The share of In replaced by Bi at which InAu2Pd (P4/mmm) reaches a chosen density

Using PBEsol in VASP, we calculate the density of InAu2Pd (P4/mmm) at several values of the share of In replaced by Bi until it reaches 15.655 g/cm³, within 0.030 g/cm³. Here the available settings are 0, 25, 50, 75 and 100 %, and results exist for no others.

Starting at 50 %, the result is 15.332 g/cm³. That lies below the target. To learn which way to move, we add a run at 100 %, which gives 15.649 g/cm³. This is within the tolerance, so the search ends here after two runs.